The search runs over 9 crystals that contain vanadium. The target elastic constant C44 is 106.4 GPa, within 2.0 GPa. One candidate at a time gets a MACE-MPA-0 calculation in MACE 0.3.16.

Here is the formation energy of each candidate. We know these from earlier calculations.

```
candidate	structure	formation energy (eV/atom)
Ta4NbVC2N4	P3m1	-0.748
HfVSiC	R3m	-0.501
TiNb4VN6	P3m1	-1.086
V3Zn8Ag	P4/mmm	0.035
HfV2Co2	I4/mmm	0.043
VRuSi	half-Heusler	-0.359
V3Ge2Sn2C3	P3m1	0.510
Ta2V2CN3	P3m1	-0.892
HfV5CN5	P3m1	-0.875
```

For crystals that contain vanadium, a higher formation energy mostly goes with a lower elastic constant C44. That is what earlier results show. So it guides which candidate we pick.

We calculate Ta4NbVC2N4 first and get 59.1 GPa. That is too low. So we want a crystal whose formation energy is lower. We take TiNb4VN6, with a formation energy of −1.086 eV/atom. It gives 153.5 GPa. The last two results define a straight line. That line reaches the target near a formation energy of −0.917 eV/atom. So we take Ta2V2CN3, at −0.892 eV/atom, and get 104.6 GPa. This meets 106.4 GPa within the tolerance. So the search has found its crystal.